# Adjusting the strain along [001] under uniaxial stress to reach a wanted mean nearest-neighbour distance in LuAuSn (half-Heusler)

The mean nearest-neighbour distance of LuAuSn (half-Heusler) depends on the strain along [001] under uniaxial stress. We look for the strain along [001] under uniaxial stress at which it equals 2.8720 Å, within 0.0005 Å. All runs use PBE in Quantum ESPRESSO. Runs are possible only at the settings -1.6, -0.8, 0, +0.8 and +1.6 %.

At 0 %, the calculation gives 2.8746 Å.

We have a value that is too high. It is known that stretching a crystal usually moves its atoms apart. That points the search toward -0.8 %. With -0.8 % we obtain 2.8720 Å. The result at -0.8 %, 2.8720 Å, is close enough to 2.8720 Å. We stop after two runs.